The task is to find, among 10 crystals that contain tungsten, a crystal whose longitudinal speed of sound is 6.19 km/s within 0.08 km/s. Each candidate is computed in turn with PET-MAD-S 1.6 in UPET 0.3.1. Already available for each candidate is its mean atomic mass, as listed here.

```
candidate  structure  mean atomic mass (u)
Zr4W3N7         C2/m                  72.5
ZrWMo4N6        P3m1                  61.9
TiIr2W        P4/mmm                 154.0
TiWCN            R3m                  64.4
W2SiC          P-6m2                 101.9
TaWGe4        P4/mmm                 109.2
Ta3W           Fm-3m                 181.7
Ta2NbWO8        P2/m                  63.9
Hf3W2C5        I-4m2                  96.3
Al2W4CN        P-3m1                 101.9
```

For crystals that contain tungsten, a higher mean atomic mass mostly goes with a lower longitudinal speed of sound, as earlier results show. We use this to choose.

1. A first calculation on Hf3W2C5 returns 5.06 km/s.
2. As the value falls short of the target, the next candidate should have a lower mean atomic mass. This is ZrWMo4N6, at 61.9 u, which gives 7.27 km/s.
3. By a straight line through the two latest results, the target lies near a mean atomic mass of 78.7 u. Trying Zr4W3N7 (72.5 u) gives 5.16 km/s.
4. From a linear estimate, the target corresponds to a mean atomic mass near 67.3 u. The closest remaining crystal is TiWCN, at 64.4 u, and its result is 6.48 km/s.

In this exercise the search finds no crystal. The results so far, read with the guiding rule, narrow the mean atomic mass of the wanted crystal to the range from 64.4 u to 72.5 u. No untried candidate has a value in that range. The best result, 6.48 km/s, belongs to TiWCN.